Search for a target degree of spin polarisation near the Fermi level among crystals that contain platinum

The question is which of 10 crystals that contain platinum has a degree of spin polarisation near the Fermi level of 17.0 %, within 2.0 %. The degree of spin polarisation near the Fermi level is calculated for one candidate at a time with r2SCAN in GPAW 26.7.0.

The following table gives, for each candidate, the mean nearest-neighbour distance taken from earlier calculations.

```
candidate              mean nearest-neighbour distance (Å)
CoPdPtW (Pmmm)                                      2.6956
Co3Pt (Cu3Au type)                                  2.5868
MnPtSb (half-Heusler)                               2.6915
MnFePt6 (P4/mmm)                                    2.7492
Al2CoPt (Heusler)                                   2.5785
MnPt3 (Cu3Au type)                                  2.7719
Mn2Ni5Pt (P4/mmm)                                   2.5253
MnPtSn (P4_2/mmc)                                   2.7093
Co6NiPt (P-6m2)                                     2.4684
MnPtBi (P4_2/mmc)                                   2.7935
```

For crystals that contain platinum, the degree of spin polarisation near the Fermi level is mostly lower where the mean nearest-neighbour distance is larger, according to earlier results. This relation informs the selection.

The first calculation concerns MnFePt6. Its degree of spin polarisation near the Fermi level comes out at 6.3 %.

As the value is too low, a candidate with a smaller mean nearest-neighbour distance is selected, namely CoPdPtW, with 2.6956 Å. Its result is 17.6 %.

This crystal is therefore the one sought, and the search ends here.